Which of these 13 crystals of space group P-4m2 reaches a mean nearest-neighbour distance of 2.3708 Å (within 0.0300 Å)? We check one candidate after another with rev-vdW-DF2 calculations in VASP. The mean atomic mass is already known for every candidate, as listed below.

| candidate | mean atomic mass (u) |
|---|---|
| ZrHfO4 | 55.6 |
| MgAg2F12 | 31.2 |
| Pb2SO | 115.6 |
| Ge2SO | 48.3 |
| Zn3CrTl2Se4 | 97.3 |
| LiGaI4 | 97.4 |
| TaAlO4 | 45.3 |
| Hg6SeS5 | 120.2 |
| SiGe2Sn | 73.0 |
| ZnFeSe2 | 69.8 |
| MgAu2F12 | 43.1 |
| MgCu2F12 | 25.3 |
| FeNiSe2 | 68.1 |

Among crystals of space group P-4m2, a higher mean atomic mass has mostly gone together with a larger mean nearest-neighbour distance in earlier results, which helps guide the choice here. The first candidate is MgAu2F12, and its mean nearest-neighbour distance comes out as 1.9634 Å. That is too low, so we pick a crystal with a higher mean atomic mass next: SiGe2Sn, whose mean atomic mass is 73.0 u. It gives 2.5120 Å. A linear estimate based on the last two results lands at a mean atomic mass of about 65.3 u. The nearest remaining candidate, FeNiSe2 (68.1 u), gives 2.3419 Å. This is close enough to the target of 2.3708 Å, so the search ends with this crystal after three runs.